This search determines which of 12 crystals that contain silicon reaches a mean nearest-neighbour distance of 1.443 Å within 0.030 Å. The mean nearest-neighbour distance is obtained with PBEsol in VASP 6.6.1, for one candidate per run.

Candidates and their known mean atomic mass:

| candidate | structure | mean atomic mass (u) |
|---|---|---|
| Si2GeSn3 | P3m1 | 80.82 |
| SiPb3 | P3m1 | 162.42 |
| HfAuSiP | P4/nmm | 108.63 |
| NiPd3Pt2Si3 | Pm | 94.71 |
| Zr5SiN8 | R-3m | 42.59 |
| SiCO4 | P2 | 17.35 |
| Si14GePb | P-4m2 | 42.06 |
| W2Si3Ge | P4mm | 87.43 |
| Hf6SiSnB | P-6 | 136.50 |
| Ca12Si3GeO4 | Pmm2 | 35.09 |
| CdMoSiO6 | P312 | 36.94 |
| Mg2SiSnN4 | I-4 | 31.43 |

In earlier results for crystals that contain silicon, crystals with a higher mean atomic mass mostly also had a larger mean nearest-neighbour distance, and this is used to direct the search.

Candidate 1: Si14GePb. Calculated mean nearest-neighbour distance: 2.374 Å.

The value is too high. SiCO4, with its lower mean atomic mass of 17.35 u, is calculated next and yields 1.445 Å.

SiCO4 meets the target with 1.445 Å. The search required two runs.